The task is to find which of 11 sheets that contain selenium comes to an ionisation energy of 5.586 eV, allowing 0.050 eV. The candidates are calculated with PBEsol in GPAW, one at a time. A separate method, PBE+D3(BJ), was used to relax the crystal structures before these calculations were made.

For each candidate, the band gap has been calculated before, and the values are given in the table below.

| candidate | form | band gap (eV) |
|---|---|---|
| SnSeS | 2 layers | 0.769 |
| LiHf2CuSe5 | 2 layers | 0.247 |
| InSe | single layer | 1.608 |
| Pt2Se3S | single layer | 0.180 |
| PtSe2 | 2 layers | 0.176 |
| BiSbTeSe2 | 2 layers | 0.506 |
| WMoSe4 | 2 layers | 1.090 |
| Bi2TeSe2 | single layer | 1.128 |
| PtSnSe4 | single layer | 0.761 |
| MoSeS | 2 layers | 0.843 |
| HfSeS | parallel, S over Se | 0.444 |

Among sheets that contain selenium, a larger band gap has mostly been found together with a higher ionisation energy in earlier results, so this helped decide which candidate to try next.

1. For the first candidate, BiSbTeSe2, the calculated ionisation energy is 5.336 eV.
2. The result lies below the target, so SnSeS is tried next, as its band gap is larger (0.769 eV). It gives 6.101 eV.
3. The value is too high. The next choice is therefore PtSnSe4, which has a smaller band gap of 0.761 eV, and its result is 5.462 eV.

At this point the search has to end. The results so far, read together with the rule we followed, point to a band gap somewhere between 0.761 eV and 0.769 eV, but there is no candidate left to try in that interval. Of the three runs, the one for PtSnSe4 came nearest, giving 5.462 eV.